The share of Cl replaced by Br at which the band gap of ZrHfCl8 (P2) equals 4.383 eV, to within 0.050 eV, is found by calculations in GPAW 26.7.0 with HSE06@PBE. The crystal structures had been relaxed with PBE+D3(BJ) beforehand. Runs can be carried out at 0, 37.5, 50, 87.5 and 100 % and at no other setting.

A first calculation at 100 % returns 4.194 eV. The first run used a setting at one end of the range, and its value was too low. Only settings on one side remain, so the next run uses 50 %. It gives 4.361 eV. The result lies within the tolerance, and the search stops here, after two runs.